# Search among crystals that contain zirconium for a given Fermi velocity

Among 8 crystals that contain zirconium, which one reaches a Fermi velocity of 3.73 ×10⁵ m/s within 0.20 ×10⁵ m/s? revPBE calculations in GPAW test one candidate at a time. Structural relaxation preceded these calculations and used PBEsol.

The table lists the known mean atomic mass of every candidate.

| candidate | mean atomic mass (u) |
|---|---|
| ZrTiN2 (P4/mmm) | 41.8 |
| ZrVCN (P3m1) | 42.0 |
| Zr2NiPt (P4/mmm) | 109.1 |
| ZrAu2 (I4/mmm) | 161.7 |
| Zr2CuPt (P4/mmm) | 110.3 |
| Zr2AgPt (P4/mmm) | 121.3 |
| ZrGeSnC (Pmm2) | 73.6 |
| ZrHfCN (P4/mmm) | 73.9 |

Earlier results for crystals that contain zirconium show that those with a higher mean atomic mass mostly have a lower Fermi velocity. This guides the choice among the candidates. For the first candidate, ZrAu2, the Fermi velocity comes out as 2.40 ×10⁵ m/s. Since the value lies below the target, Zr2AgPt is chosen next for its lower mean atomic mass of 121.3 u. It yields 3.76 ×10⁵ m/s. Its result meets the target of 3.73 ×10⁵ m/s within the tolerance, and the search among the crystals ends.